### Searching among crystals that contain selenium for a target electronic permittivity

Looking for an electronic permittivity of 4.960 within 0.100 among 12 crystals that contain selenium, calculating one candidate at a time with r2SCAN+D4 in the unnamed code.

Below is the band gap per candidate, as found in earlier calculations.

| candidate | structure | band gap (eV) |
|---|---|---|
| Al2SeS | P-6m2 | 1.61 |
| SiSe2 | C222_1 | 2.26 |
| Cd4SeS3 | P-43m | 1.41 |
| Mg6Se5S | P-62m | 3.26 |
| MgSe | P6_3mc | 3.38 |
| GaSe | Pnnm | 1.61 |
| Mg6SeS5 | P-62m | 3.89 |
| MgSe | zinc blende | 3.38 |
| Mg2TeSe | P4/mmm | 1.32 |
| LiGaSeS | I2_12_12_1 | 3.20 |
| AlSe | Pnnm | 1.89 |
| Al4TeSe2S | P3m1 | 1.07 |

Among crystals that contain selenium, a larger band gap mostly goes with a lower electronic permittivity in earlier results. We use that to guide the choice.

Run 1 is Cd4SeS3, and the electronic permittivity comes out as 5.752. The last result is above the target, so the search moves to a larger band gap. SiSe2, with 2.26 eV, gives 6.015. Not what the rule of thumb predicted: SiSe2 is further off. Band gap isn't everything here. On to the next. Since the value exceeds the target, the next candidate is MgSe (P6_3mc), whose band gap is larger at 3.38 eV. Its result is 4.243. The linear estimate points to a band gap of about 2.93 eV. Closest among the rest is LiGaSeS, with 3.20 eV. Result: 4.989. This one fits 4.960 within the tolerance, so the search ends here after four runs.